We want to find the biaxial strain in the (100) plane at which Zn2GaCuTe4 (I-42m) has a minimum direct gap of 0.59 eV, give or take 0.01 eV. To find it, we run AM05 in VASP. The set of possible runs is limited to -1.6, -0.8, 0, +0.8 and +1.6 %.

So first we try 0 %. That gives 0.71 eV. That's over the target, and a single run doesn't show the direction. So we try +1.6 %, and that gives 0.59 eV. This is close enough to the target of 0.59 eV, and we can stop.